The aim is to find the thickness of a hydrogen-capped film with (10-10) faces at which the electron affinity of SiGe3 (P6_3mc) reaches 3.0 eV, within 0.1 eV. This is determined with PBE+D3(BJ) calculations in VASP 6.6.1. The crystal structures had been relaxed with LDA before these calculations. Runs are available at 3.4, 6.8, 10.2 and 13.6 Å and at no intermediate or further settings.

The first run, at 13.6 Å, gives 3.7 eV. The first run used a setting at one end of the available range, and the result was too high. Only settings on one side are therefore left, and 10.2 Å was run next. It gave 3.6 eV.

Since the value moved toward the target but did not reach it, the next run is at 6.8 Å, further in the same direction. It gives 3.5 eV. The last step went in the right direction but not far enough, so the next run is at 3.4 Å. It gives 3.1 eV. This is sufficiently close to the target of 3.0 eV, so the search ends after four runs.